The question is which pressure brings the band gap of K2TeOF4 (Cmcm) to 5.287 eV, within 0.010 eV. Each run uses r2SCAN in VASP. The search is limited to runs at 0, 1.5, 3 and 4.5 GPa.

The search starts at 1.5 GPa and gets 5.362 eV.

One run cannot tell which way lowers the value. A run at 3 GPa gives 5.287 eV.

That is close enough to 5.287 eV, within tolerance, so no further run is made.